Finding the biaxial strain in the (001) plane that gives Si4GeC5 (I-4m2) the wanted density

The aim is to find the biaxial strain in the (001) plane at which Si4GeC5 (I-4m2) reaches a density of 3.69 g/cm³, to within 0.01 g/cm³. We use PET-OMat-S calculations, run in UPET. We can only run the calculation at 0, +0.8, +1.6 and +2.4 %.

At 0 %, the first run gives 3.77 g/cm³. The value so far is too high. Since stretching a crystal usually lowers its density, the next setting to try is +0.8 %, which gave 3.73 g/cm³. Following a straight line through the last two runs, the target falls at about +1.60 %. So the next run is at +1.6 %, the nearest available setting, giving 3.69 g/cm³. With that, the result is within the tolerance and the search is done.